# Finding a crystal with a given ionisation energy among films with (100) faces that contain germanium

The goal is an ionisation energy of 4.40 eV, within 0.10 eV, among 11 films with (100) faces that contain germanium. Each candidate is calculated in turn, using PBE in the unnamed code.

Earlier calculations give the band gap of each candidate, listed below.

| candidate | crystal structure | film | band gap (eV) |
|---|---|---|---|
| Si3Ge(100) | C2 | 6.7 Å, H-capped | 0.6 |
| SiGeN2O(100) | P2_1 | 9.7 Å | 2.8 |
| Cu2GeSe3(100) | Imm2 | 4.0 Å | 0.6 |
| Li2GeO3(100) | Cmc2_1 | 14.5 Å | 3.6 |
| Si2GeC(100) | Pmn2_1 | 12.4 Å | 0.2 |
| HfGeO4(100) | Cmmm | 9.9 Å | 0.6 |
| Ge4Sn(100) | C2/m | 6.1 Å, H-capped | 1.1 |
| SiGeO4(100) | Cmmm | 6.1 Å | 3.1 |
| Sc2GeTe3Se(100) | Imm2 | 8.7 Å | 0.5 |
| SiGe2Pb(100) | Pmn2_1 | 8.4 Å | 0.2 |
| SiGe6(100) | C2/m | 16.3 Å, H-capped | 0.6 |

Earlier results for films with (100) faces that contain germanium show that those with a larger band gap mostly have a higher ionisation energy. This guides the choice of candidates.

The first candidate is Ge4Sn(100), with an ionisation energy of 4.78 eV.

Above target, so we choose a smaller band gap. Si3Ge(100) (0.6 eV) gives 4.35 eV.

This crystal is the one sought, so the search ends after two runs.